## Crystals of two elements with a target Young's modulus: a computational search

Among 13 crystals of two elements, we seek one with a Young's modulus of 248.2 GPa within 20.0 GPa. The Young's modulus is calculated for one candidate at a time with LDA in VASP 6.6.1. Previously calculated values of the volume per atom are available for all candidates and are reported in the table that follows.

| candidate | structure | volume per atom (Å³) |
|---|---|---|
| MnMo | CsCl type | 12.647 |
| BiSb | rock salt | 30.688 |
| VRu | CsCl type | 12.850 |
| AgBr | zinc blende | 27.469 |
| YTl | CsCl type | 25.210 |
| CoAg | WC type | 13.268 |
| LaTe | rock salt | 32.023 |
| BN | zinc blende | 5.763 |
| SnO2 | P4_2/mnm | 11.929 |
| RbC8 | P6/mmm | 12.902 |
| IrO2 | Pa-3 | 9.500 |
| AgCl | rock salt | 19.234 |
| SiC | P6_3mc | 10.216 |

Earlier results for crystals of two elements show that those with a larger volume per atom mostly have a lower Young's modulus. This tendency guides the choice of candidates.

The initial candidate, MnMo, returns a Young's modulus of 188.3 GPa. The value lies below the target. The next candidate, SiC, has a smaller volume per atom of 10.216 Å³ and gives 448.8 GPa. A straight line through the last two results places the target at a volume per atom of about 12.088 Å³. Among the remaining candidates, SnO2 (11.929 Å³) comes closest and gives 239.7 GPa. Its result meets the target of 248.2 GPa, so this is the crystal that was looked for.